Target: a strain normal to the plane of 1.1 % for LaFe2BiO6 (R3), within 0.1 %. The biaxial strain in the (0001) plane is varied in PET-OMat-S runs with UPET 0.3.1. The only available settings are -1.6, -0.8, +0.8 and +1.6 %.

At -0.8 %, the first run gives 0.7 %. The current result is too low. This points to -1.6 %, because a crystal that is stretched in a plane usually gets thinner across it, and the run at -1.6 % gives 1.4 %. The target of 1.1 % falls between the results for -1.6 % and -0.8 %, and neither is close enough. The best available is -1.6 %, with 1.4 %. Interpolating linearly between the two gives about -1.26 %.